This section finds the pressure that gives P (R-3m) a minimum direct gap of 1.738 eV, within 0.100 eV. All runs used HSE06+D3 as implemented in VASP. Only 0, 2, 4 and 6 GPa are available as settings for the runs.

The first run, at 0 GPa, gives 4.088 eV. The result of the first run was too high. That run used a setting at the end of the range, so only one side was left to search. With 2 GPa, the value was 3.027 eV. The linear estimate is 4.4 GPa. The nearest setting we can use is 4 GPa. It gives 2.389 eV. From a straight line through the last two results, the target lies at about 6.0 GPa. At 6 GPa, the closest setting, the value is 1.788 eV. This meets the target within the tolerance. The search required four runs.